For ZnNi (P4/mmm), we look for the thickness of a film with (110) faces that brings the mean nearest-neighbour distance to 2.420 Å, within 0.002 Å. Each run uses PBEsol in VASP. Here the calculations cover 3.8, 5.7, 7.5 and 9.4 Å and no other settings.

Running first at 7.5 Å, we get 2.447 Å.

That lands above the target. To see which way to go, we run a second time at 3.8 Å and get 2.419 Å.

That is within the tolerance, so we stop here after two runs.